This search targets a lattice parameter a of 5.52 Å, within 0.01 Å, for Al2CdS4 (I-4), varying the pressure. All runs use PBEsol in Quantum ESPRESSO. Runs can be performed at 0, 2, 4 and 6 GPa, and at no other setting.

At 4 GPa, the first run yields 5.36 Å.
It is known that pressure usually shortens the lattice parameters. As the value was too low, the search moved to 0 GPa, and the result was 5.52 Å.
This is within the tolerance, and the search was stopped after two runs.